The biaxial strain in the (001) plane at which the volume per atom of NaAgSe (P4/nmm) equals 20.284 Å³, to within 0.030 Å³, is found by calculations in GPAW 26.7.0 with LDA. The calculations are restricted to the settings -1.5, -0.75, 0, +0.75 and +1.5 %.

The search begins at −0.75 %, where the value is 19.967 Å³. The value so far is too low. Since stretching a crystal usually gives it more volume, the next run uses +0.75 %. It gives 20.290 Å³.

The tolerance is met, so no further run is needed. An exact value of 20.284 Å³ corresponds, by interpolation, to about +0.722 %.